Finding a wanted elastic constant C12 among crystals that contain silicon

In this section I look among 11 crystals that contain silicon for one whose elastic constant C12 is 135.5 GPa, to within 5.0 GPa. Each candidate was calculated in turn with PET-OMat-S+D3(BJ), using UPET. The following table summarises the formation energy of each candidate, taken from calculations carried out earlier.

| candidate | structure | formation energy (eV/atom) |
|---|---|---|
| TiPtSi | half-Heusler | −0.940 |
| Si7SnC8 | P3m1 | −0.102 |
| Si3C3N8 | R3 | −0.281 |
| Si6GeSn5 | P3m1 | 0.137 |
| SiSeS | P3m1 | −0.505 |
| HfNiSi | half-Heusler | −0.838 |
| SiSnC2 | P3m1 | 0.372 |
| Si3Ge3N8 | R-3m | −0.696 |
| SiGeP2 | P3m1 | −0.037 |
| Zr3Si3N8 | R-3m | −1.135 |
| VCoSi | half-Heusler | −0.558 |

To choose among the candidates, I rely on a trend seen in earlier results for crystals that contain silicon: where the formation energy is higher, the elastic constant C12 is mostly lower. I began with Si7SnC8, for which the elastic constant C12 comes out as 95.7 GPa. This is too low, so I turned to a crystal with a lower formation energy: SiSeS, whose formation energy is −0.505 eV/atom. It gives 42.5 GPa. With SiSeS the value went the wrong way, against the expected tendency. Clearly the formation energy does not settle the matter alone, and the search goes on. Since the value falls short of the target, the next candidate should have a lower formation energy. I chose Zr3Si3N8 (−1.135 eV/atom) and obtained 181.6 GPa. The straight line through the previous two points meets the target at a formation energy near −0.926 eV/atom. I chose TiPtSi, at −0.940 eV/atom, as the nearest remaining candidate and found 135.8 GPa. That matches the target of 135.5 GPa, and the search among the crystals is complete.